A search for a wanted Debye temperature among crystals that contain gallium

The task is to find, among 11 crystals that contain gallium, a crystal with a Debye temperature of 199.04 K. The tolerance is 10.00 K. The calculations use PET-OMat-S+D3(BJ) in UPET, one candidate at a time.

Before the search, the mean atomic mass is known for all candidates. Here are the values.

```
candidate    structure  mean atomic mass (u)
GaIn2Sb3          P3m1                 110.8
Ga3SbAsP            Cm                  72.8
YScGa2N4           I-4                  41.2
Ga2In4As3P3         Cm                  76.4
Ga2Te2Se            Cc                  94.7
Sc5AlGaN7           Cm                  30.0
Ga5InAs6          P3m1                  76.1
Ga2CdSiAs4       I-42m                  72.5
Ga4SeC2S           I-4                  51.7
LiGa2AgS4        I-42m                  47.8
Ga5SbAsP3           P1                  63.8
```

For crystals that contain gallium, earlier results link mean atomic mass and Debye temperature. When the mean atomic mass is higher, the Debye temperature is mostly lower. This guides the search. The first candidate is Ga2In4As3P3. Its Debye temperature comes out at 283.55 K. This is above the target. A higher mean atomic mass should help. Ga2Te2Se has a mean atomic mass of 94.7 u, and its result is 200.37 K. The result lies within the tolerance. So this is the crystal sought.